For Co2GeSeS2 (P2_1), the biaxial strain in the (010) plane giving a volume per atom of 14.9 Å³, to within 0.1 Å³, was sought through a series of calculations with PET-OMat-S in UPET. The available settings were limited to -2.4, -1.2, 0, +1.2 and +2.4 %, and no runs were made at other values.

The search began at 0 %, where the calculation gave 14.7 Å³.

It was known that stretching a crystal usually gives it more volume. As the value was too low, +1.2 % was chosen next, and it gave 14.9 Å³. The target of 14.9 Å³ was thereby met within the tolerance, and the search ended after two runs.